An ionisation energy of 6.2 eV, within 0.1 eV, is the target for a search among 13 films with (001) faces. The calculations use PBEsol in Quantum ESPRESSO, one candidate after another.

Each candidate's mean nearest-neighbour distance, as found in earlier calculations, appears in the table below.

```
candidate      crystal structure                     film  mean nearest-neighbour distance (Å)
Al2Ge2O7(001)               C2/c                    4.6 Å                               1.7032
LaNbO4(001)               I4_1/a                    5.7 Å                               1.9403
YN(001)                rock salt                   12.1 Å                               2.3535
GeSnO4(001)              P-42_1m                   12.2 Å                               1.9331
LiMgN(001)                  Pnma                   10.0 Å                               2.0102
AlGaInN3(001)               P2_1                   14.7 Å                               1.9166
FeF2(001)                 rutile                    5.6 Å                               1.9221
NbAlO4(001)                 C2/m                   12.3 Å                               1.8639
MgS(001)               rock salt                   12.9 Å                               2.5539
KCl(001)               rock salt                    6.2 Å                               3.0815
Sc3Al2N5(001)               Immm                   15.2 Å                               2.0696
GaInO3(001)                 C2/m                   11.8 Å                               1.8954
Cs2KI3(001)                    –  10 Å, Cs at the surface                               3.5025
```

Among films with (001) faces, a larger mean nearest-neighbour distance has mostly gone with a lower ionisation energy in earlier results, and the search uses this as a guide. The search starts with GaInO3(001), which gives 6.6 eV. Too high, so the search moves to a larger mean nearest-neighbour distance. The choice is Sc3Al2N5(001), with 2.0696 Å, which gives 3.1 eV. Drawing a straight line through the last two results gives a mean nearest-neighbour distance of about 1.9153 Å. AlGaInN3(001), with 1.9166 Å, lies nearest and yields 6.1 eV. This crystal meets the target of 6.2 eV within the tolerance and is the one that was looked for.